The question is which of 8 crystals of space group Immm reaches a density of states near the Fermi level of 0.476 states/eV per atom, within 0.020 states/eV per atom. I compute the candidates one by one with SCAN+rVV10 in VASP 6.6.1. The crystal structures had been relaxed with r2SCAN before these calculations.

The table gives the known mean atomic mass of each candidate.

```
candidate  mean atomic mass (u)
NbPd2                       102
TiPd2                        87
Sr3Mn2O5                     45
Pd2Mo                       103
Sr3Cu2O5                     47
Ba2CuO3                      64
TaPd2                       131
In3SbTe2                    120
```

In earlier results for crystals of space group Immm, the density of states near the Fermi level mostly rises with the mean atomic mass, so a higher mean atomic mass points to a higher density of states near the Fermi level. I picked candidates on that basis.

For NbPd2, the first candidate, I get 0.597 states/eV per atom. Too high, so next comes TiPd2 with a lower mean atomic mass of 87 u, giving 0.476 states/eV per atom. With this result, the search is complete. This is the crystal I was after.